Which of 11 crystals that contain indium reaches a band gap of 2.629 eV, within 0.100 eV? To answer this, I computed the band gap of one candidate at a time with PBEsol in GPAW 26.7.0.

I list below the mean atomic mass of each candidate, which is known in advance.

| candidate | mean atomic mass (u) |
|---|---|
| InCdGe (half-Heusler) | 100 |
| InPd4Bi (P-6m2) | 125 |
| Al3In3Sb4P2 (P3m1) | 81 |
| Al2InAsP2 (Cm) | 51 |
| Mg2Al3InO8 (Cm) | 27 |
| TaInO4 (P-4m2) | 60 |
| Al5InP6 (Cm) | 36 |
| AlIn3SbP3 (Aem2) | 73 |
| InBiO3 (R-3) | 74 |
| MgIn2 (C2/m) | 85 |
| LaAl2InO6 (R32) | 40 |

For crystals that contain indium, previous results indicate that the band gap is mostly smaller when the mean atomic mass is higher. This guided my selection.

1. The search opened with InPd4Bi, which yielded 0.000 eV.
2. This is too low, so I turned to a crystal with a lower mean atomic mass: TaInO4, whose mean atomic mass is 60 u. It gave 2.671 eV.

This agrees with 2.629 eV within the tolerance, so no further candidates needed to be examined.